# Locating a wanted shear modulus among crystals that contain oxygen

Among 12 crystals that contain oxygen, the aim is to find a crystal with a shear modulus of 100.1 GPa, within 4.0 GPa. The calculations use PBE in VASP 6.6.1 and treat one candidate at a time.

Values of the formation energy for all candidates come from earlier calculations and are shown here.

| candidate | structure | formation energy (eV/atom) |
|---|---|---|
| Rb3K3Cu2O2 | P-4m2 | −0.403 |
| MgO | wurtzite | −2.659 |
| HfGeO4 | Cmmm | −2.518 |
| Ga2InCuO4 | P-6m2 | −1.372 |
| Si2GeSnO8 | Cmmm | −2.024 |
| CaSnBi2O6 | R-3 | −1.715 |
| MgCo2O3 | P3m1 | −1.320 |
| HfAl2GeO6 | P4/mmm | −2.378 |
| Mg3N2O8 | P2_1/c | −1.216 |
| ScInSiGeO7 | P1 | −2.390 |
| CaCdSn2O6 | R3 | −1.853 |
| TiSiO4 | Cmmm | −2.776 |

Since earlier results for crystals that contain oxygen show that those with a higher formation energy mostly have a lower shear modulus, the formation energy of each candidate offered a guide to where its shear modulus would lie.

The first candidate is Mg3N2O8, and its shear modulus comes out as 42.0 GPa. With the value too low, a candidate with a lower formation energy follows. Si2GeSnO8, whose formation energy is −2.024 eV/atom, gives 136.7 GPa. The last two results, joined by a straight line, point to a formation energy of about −1.712 eV/atom. Running CaSnBi2O6 (−1.715 eV/atom), the nearest remaining, gives 43.7 GPa. According to a straight line through the last two results, a formation energy of about −1.902 eV/atom should meet the target. The closest of the remaining crystals is CaCdSn2O6, with −1.853 eV/atom, which gives 49.4 GPa. The search stops without a match. Based on the values obtained so far, a suitable crystal would need a formation energy from −2.024 eV/atom to −1.853 eV/atom, and no remaining candidate has one in that range. Of the crystals computed, Si2GeSnO8 came nearest, with 136.7 GPa.